Problem: which of 14 sheets that contain selenium has a minimum direct gap of 1.38 eV within 0.06 eV? The minimum direct gap is calculated one candidate at a time with r2SCAN+D3(BJ) in VASP.

The table lists the mean nearest-neighbour distance of each candidate as obtained in earlier calculations.

| candidate | form | mean nearest-neighbour distance (Å) |
|---|---|---|
| Bi2Sb4Te3Se6 | single layer | 2.8615 |
| Bi2Sb2Te5Se | 3 layers | 3.0204 |
| Sb2Te2Se | 3 layers | 2.9500 |
| BiSbTeSe2 | parallel, Se over Te | 2.8980 |
| GaSe | turned 180°, Se over a hollow | 2.4446 |
| AlIn2Se3 | single layer | 2.4931 |
| HfSnSe2S2 | 2 layers | 2.5973 |
| GaSb3Te2SeS3 | single layer | 2.6195 |
| As2Se3 | 2 layers | 2.4770 |
| PtSnSe2S2 | 3 layers | 2.4664 |
| Pt2Sn2SeS7 | 2 layers | 2.4523 |
| PtSeS | 3 layers | 2.4381 |
| Ga2In4TeSe5 | 2 layers | 2.5825 |
| Hf2Sn2Se5S3 | single layer | 2.6062 |

Earlier results for sheets that contain selenium show that those with a larger mean nearest-neighbour distance mostly have a smaller minimum direct gap. This guides the choice of the next candidate. The first run, on HfSnSe2S2, yields 1.09 eV. The value is below the target, which calls for a smaller mean nearest-neighbour distance. AlIn2Se3, at 2.4931 Å, gives 2.55 eV. A straight line through the last two results puts the target at a mean nearest-neighbour distance of about 2.5766 Å. Of the crystals left, Ga2In4TeSe5 comes nearest, with 2.5825 Å, and gives 1.37 eV. With this result the crystal matches the target of 1.38 eV within the tolerance, and the search stops.